Problem: determine the share of P replaced by As that gives AlGa3In2P6 (Cm) a density of 5.06 g/cm³ ± 0.05 g/cm³. Method: PBEsol, as run in VASP. Calculations are available only at the following settings: 0, 16.7, 50, 83.3 and 100 %.

The first run, at 100 %, gives 5.18 g/cm³. An extreme setting was used first, and the value it produced is above the target. Because no setting lies further out, the search proceeds inward to 50 %, which gives 4.71 g/cm³. A linear estimate gives about 87 %. The next run uses the nearest available setting, 83.3 %, and yields 5.03 g/cm³. The result lies within the tolerance of the target value, and the search stops after three runs.